Minimum direct gap of MgO (rock salt) and the strain along [001] under uniaxial stress required for a given value

Which strain along [001] under uniaxial stress gives MgO (rock salt) a minimum direct gap of 4.771 eV, to a tolerance of 0.010 eV? Runs with optPBE-vdW in VASP 6.6.1 settle the question. Results can be obtained at -2, -1, 0, +1 and +2 % and at no other setting.

At 0 %, the starting point, the result is 4.732 eV.

With the value too low and only one run available, the direction is unknown, and a second run at +2 % returns 4.594 eV.

A linear estimate from the last two results places the target near −0.6 %. The closest setting that can be used is −1 %, which yields 4.771 eV.

The result meets the target within the tolerance, and the search stops here, after three runs.